At which strain along [100] under uniaxial stress does the minimum direct gap of MgSiO3 (Pnma) reach 6.03 eV, within 0.01 eV? I ran PW91 calculations in FLEUR to find out. Structures: relaxed earlier with PBEsol, then used as they were. The settings we could run are -0.75, 0, +0.75 and +1.5 %. Nothing in between was computed.

Starting point 0 %, result 5.96 eV. The value is below the target, but one run says nothing about the slope. A second run at +1.5 % gives 5.80 eV. A straight line through the last two runs reaches the target at about −0.66 %. The nearest available setting is −0.75 %, which gives 6.03 eV. Close enough to the target of 6.03 eV. Done after three runs.